### Searching among films that contain zinc for a chosen band gap

The question is which of 10 films that contain zinc has a band gap within 0.1 eV of 1.5 eV. Calculations with PBEsol in VASP are made for one candidate after another. The candidates are listed below together with their mean nearest-neighbour distance. Each value is taken from earlier calculations.

| candidate | crystal structure | film | mean nearest-neighbour distance (Å) |
|---|---|---|---|
| Mg3Zn2O5(110) | I4/mmm | 4.2 Å | 2.1011 |
| Na2Zn2S3(010) | P2_1/c | 7.1 Å | 2.3756 |
| ZnBe3O4(110) | Amm2 | 5.1 Å | 1.5813 |
| MgZn3S4(100) | Pmn2_1 | 5.7 Å | 2.2825 |
| Mg2Zn3Se2S3(11-20) | R3m | 5.9 Å | 2.3442 |
| ZnCdHgS3(11-20) | P3m1 | 8.0 Å | 2.3812 |
| VZn3(111) | Cu3Au type | 6.5 Å | 2.6176 |
| ZnAsS(010) | Pnma | 5.5 Å | 2.3269 |
| MgZn3SeS3(010) | Cm | 9.7 Å | 2.3167 |
| BaZnAsF(100) | P4/nmm | 8.4 Å | 2.4951 |

Within films that contain zinc, earlier results show a trend. Those whose mean nearest-neighbour distance is larger mostly have a band gap that is smaller. This trend guides which candidate is taken next.

The first calculation is for BaZnAsF(100). It yields a band gap of 1.0 eV. Being below the target, this calls for a candidate with a smaller mean nearest-neighbour distance. Na2Zn2S3(010), at 2.3756 Å, gives 2.4 eV. Line through the last two results: mean nearest-neighbour distance ≈ 2.4524 Å. Nearest candidate left is ZnCdHgS3(11-20) at 2.3812 Å. It gives 1.5 eV. This value is within the tolerance. The search thus ends after three runs with this crystal.